The question here is which of 8 films with (11-20) faces has a surface energy of 1.272 J/m², within 0.040 J/m². The surface energy is calculated one candidate at a time with PBEsol in the unnamed plane-wave code.

The table below gives the mean nearest-neighbour distance of the candidates, as obtained in earlier calculations.

```
candidate           crystal structure    film  mean nearest-neighbour distance (Å)
Al3Cu2(11-20)                   P-3m1   8.2 Å                                 2.47
PbTe(11-20)                 NiAs type  13.5 Å                                 3.10
Al3Ga2SbAs4(11-20)                R3m   6.1 Å                                 2.46
Ti4HgPbC2(11-20)                P-6m2   6.3 Å                                 2.24
Pb5Te2Se2S(11-20)                 R3m   4.4 Å                                 2.82
AlGaSbP(11-20)                    R3m   8.3 Å                                 2.43
ZnSiSb2(11-20)                    R3m   8.5 Å                                 2.55
Al4SbP3(11-20)                    R3m   8.0 Å                                 2.38
```

Earlier results for films with (11-20) faces show that those with a larger mean nearest-neighbour distance mostly have a lower surface energy. This guides the choice of the next candidate. We start with ZnSiSb2(11-20), which gives 0.506 J/m². To bring the value up, we go to a smaller mean nearest-neighbour distance. The candidate Al4SbP3(11-20), at 2.38 Å, gives 0.750 J/m². The result lies below the target. We therefore move to a smaller mean nearest-neighbour distance and calculate Ti4HgPbC2(11-20) (2.24 Å), which yields 2.181 J/m². The search ends here without a match. Based on the results so far and the rule that guided the search, the wanted crystal should have a mean nearest-neighbour distance between 2.24 Å and 2.38 Å, but none of the untried candidates falls in that range. The closest result came from Al4SbP3(11-20), at 0.750 J/m².